## Searching crystals with the half-Heusler structure for a chosen formation energy

The task: find, among 11 crystals with the half-Heusler structure, a crystal whose formation energy is -0.819 eV/atom, within 0.040 eV/atom. Each candidate gets its own MACE-MPA-0 calculation in MACE. The next table collects the volume per atom for each candidate, as found in earlier calculations.

| candidate | volume per atom (Å³) |
|---|---|
| ZrPtSi | 19.1 |
| InCuPt | 18.2 |
| NiMoSi | 14.6 |
| PdGeAs | 18.9 |
| NiIrSi | 14.3 |
| CePdSn | 25.9 |
| HfPtSi | 18.8 |
| VMoSi | 16.4 |
| YAlAu | 24.5 |
| TiPtSi | 17.1 |
| MgNiSb | 19.0 |

Earlier results on crystals with the half-Heusler structure point to a trend: where the volume per atom is larger, the formation energy is mostly lower. This trend guides the choice.

Our first choice, VMoSi, yields 0.301 eV/atom. That is too high, so we turn to a crystal with a larger volume per atom: YAlAu, with 24.5 Å³. It gives -0.589 eV/atom. The value is too high. Next comes CePdSn, whose volume per atom of 25.9 Å³ is larger, and it gives -0.815 eV/atom. With this crystal the search is complete after three runs, since it is the one we are looking for.